The task: find one of 11 crystals of three elements whose mean nearest-neighbour distance is 2.4912 Å, within 0.0100 Å. We calculate candidates one by one with sX-LDA in VASP. The mean atomic mass of every candidate is already known. The table lists it.

| candidate | structure | mean atomic mass (u) |
|---|---|---|
| ZnCdSe2 | Cm | 83.93 |
| La3YO | Pm-3m | 104.33 |
| InSiTe3 | P-31m | 105.14 |
| Al2SbAs | P-6m2 | 62.66 |
| CdSnSb2 | I-42d | 118.66 |
| MnNiF6 | R-3 | 28.45 |
| In2TeSe | P3m1 | 109.05 |
| Al2TeSe | P3m1 | 65.13 |
| HgCdSe2 | Cm | 117.74 |
| MgInSb | half-Heusler | 86.96 |
| La3ScO | Pm-3m | 95.54 |

Earlier data on crystals of three elements show a trend. Those with a higher mean atomic mass mostly also have a larger mean nearest-neighbour distance. We let this trend guide the search. Candidate one is InSiTe3. The calculation gives 2.5425 Å. Above the target. Next comes La3YO, with a lower mean atomic mass of 104.33 u. It gives 2.7755 Å. La3YO breaks the rule of thumb. Its result moves away from the target. The mean atomic mass alone does not decide. We continue. We need a lower value, so we move to a lower mean atomic mass. ZnCdSe2 has 83.93 u and gives 2.4952 Å. That matches the target of 2.4912 Å, and we stop here after three runs.